Screening crystals that contain oxygen for a target mean nearest-neighbour distance

Problem: which of 14 crystals that contain oxygen has a mean nearest-neighbour distance of 2.2234 Å, within 0.0300 Å? The mean nearest-neighbour distance is calculated for one candidate at a time with MS2 in GPAW.

For every candidate, the mean atomic mass is known in advance:

| candidate | structure | mean atomic mass (u) |
|---|---|---|
| Ca6SiGeO2 | Fm-3m | 37.3 |
| CaTiO3 | cubic perovskite | 27.2 |
| Al4CN2O | I-42m | 20.5 |
| SrO | rock salt | 51.8 |
| BaTiO3 | cubic perovskite | 46.6 |
| TiO2 | P3_221 | 26.6 |
| BaZrO3 | cubic perovskite | 55.3 |
| NaCNO | R3m | 16.3 |
| GeO2 | P3_221 | 34.9 |
| SrHfO3 | cubic perovskite | 62.8 |
| KNbO3 | R3m | 36.0 |
| BaSnO3 | cubic perovskite | 60.8 |
| LiBiO2 | I4_1/amd | 62.0 |
| KSrCO3F | P-6m2 | 29.4 |

Here we rely on earlier results for crystals that contain oxygen, in which a higher mean atomic mass mostly goes together with a larger mean nearest-neighbour distance.

For CaTiO3, the first candidate, the result is 2.0917 Å. To bring the value up, the next candidate has a higher mean atomic mass: GeO2 (34.9 u). It returns 1.7664 Å. Against the rule of thumb, the result for GeO2 moved away from the target, so mean atomic mass is not all that counts. The search continues. As the value falls short of the target, the next candidate should have a higher mean atomic mass. This is BaSnO3, at 60.8 u, which gives 2.2377 Å. With this crystal the search ends after three runs.